**The biaxial strain in the (100) plane that gives Mg2ZnO3 (I4/mmm) a chosen volume per atom**

Runs with PBEsol in VASP determine the biaxial strain in the (100) plane at which Mg2ZnO3 (I4/mmm) has a volume per atom of 9.618 Å³, within 0.010 Å³. Runs are possible at -1, -0.5, 0, +0.5 and +1 % only.

The initial setting is 0 %, and the result is 9.482 Å³.

The value so far is too low. Since stretching a crystal usually gives it more volume, the search moves to +0.5 %, which gives 9.550 Å³.

By a linear estimate from the last two runs, the target lies at about +1.00 %. At the nearest setting, +1 %, the result is 9.619 Å³.

This result is close enough to 9.618 Å³, and the search ends after three runs.